The aim is to find the pressure at which the lattice parameter a of SiC (P3m1) reaches 3.056 Å, within 0.001 Å, using Vashishta calculations in LAMMPS 22 Jul 2025. At present, the calculations can be carried out at 0, 2.5, 5 and 7.5 GPa only.

A first run at 2.5 GPa comes out at 3.067 Å. The value so far is too high. Because pressure usually shortens the lattice parameters, the next run uses 7.5 GPa, which gives 3.047 Å. A straight line through the last two runs reaches the target at about 5.3 GPa. The nearest available setting is 5 GPa, which gives 3.056 Å. This lies within the tolerance, so the search ends here.

The table below lists every run described above, in the order in which it was made.

| pressure (GPa) | a (Å) |
|---|---|
| 2.5 | 3.067 |
| 7.5 | 3.047 |
| 5 | 3.056 |